At which pressure does the density of Mn2PCl (R-3m) come to 4.202 g/cm³, within 0.020 g/cm³? We settle this by calculations with PBE in GPAW 26.7.0. Calculations are available only at the following settings: 0, 1.5, 3, 4.5 and 6 GPa.

Starting at 0 GPa, the result is 4.099 g/cm³. The value so far is too low. Since pressure raises the density, the next setting to try is 1.5 GPa, which gives 4.206 g/cm³. This is close enough to 4.202 g/cm³ to end the search, which took two runs in total.